To settle which biaxial strain in the (110) plane yields a density of 5.699 g/cm³ for Cu2ZnSnSe4 (I-42m), within 0.010 g/cm³, a series of r2SCAN calculations was run in the unnamed code. Because runs can only be performed at -2, -1, 0, +1 and +2 %, the question comes down to choosing among these settings.

At 0 %, the opening run comes out at 5.634 g/cm³.

It is known that stretching a crystal usually lowers its density. Since the value found so far is too low, the search shifts accordingly to −2 %, where the result is 5.769 g/cm³.

A straight line through the last two runs reaches the target at about −1.0 %. The nearest available setting is −1 %, which gives 5.701 g/cm³.

That falls inside the tolerance, which brings the search to a close.